You want to know which of 11 hafnium-doped crystals comes to a substitution energy of 2.603 eV, give or take 0.100 eV. I work through them one at a time with MACE-MPA-0 in MACE. We already have the distance to the site's neighbours for every candidate from earlier calculations. They are:

| candidate | crystal structure | defect | mean distance to neighbours (Å) |
|---|---|---|---|
| LaSb | rock salt | Hf-doped, cell of 32 atoms | 3.0562 |
| NbAs | I4_1md | Hf-doped, cell of 36 atoms | 2.6561 |
| TiSe2 | – | Hf-doped, sheet, cell of 36 atoms | 2.6608 |
| TaNb3N4 | P-6m2 | Hf-doped, cell of 32 atoms | 2.2373 |
| LaLuO3 | P3m1 | Hf-doped, cell of 30 atoms | 2.0367 |
| ZrTiCoSi2 | I-4m2 | Hf-doped, cell of 25 atoms | 3.0769 |
| TiAl3 | Cu3Au type | Hf-doped, cell of 32 atoms | 2.8490 |
| CaB6 | Pm-3m | Hf-doped, cell of 56 atoms | 3.1014 |
| LaAgPb5 | P4/mmm | Hf-doped, cell of 28 atoms | 3.4322 |
| ZrZn4Sb2As2 | P4/mmm | Hf-doped, cell of 36 atoms | 2.8323 |
| Ta5W4Mo | P4/mmm | Hf-doped, cell of 40 atoms | 2.8408 |

Among hafnium-doped crystals, a larger distance to the site's neighbours mostly goes with a higher substitution energy, according to earlier results. That guides which candidate I try.

My first calculation is for Hf-doped TiAl3 and gives 0.126 eV.

Too low, so I move to a larger distance to the site's neighbours. Hf-doped LaAgPb5 has 3.4322 Å and comes out at 2.772 eV.

The value is too high. Next is Hf-doped CaB6, with a smaller distance to the site's neighbours of 3.1014 Å, and it gives 2.662 eV.

This lies within the tolerance, so the search ends with this crystal after three runs.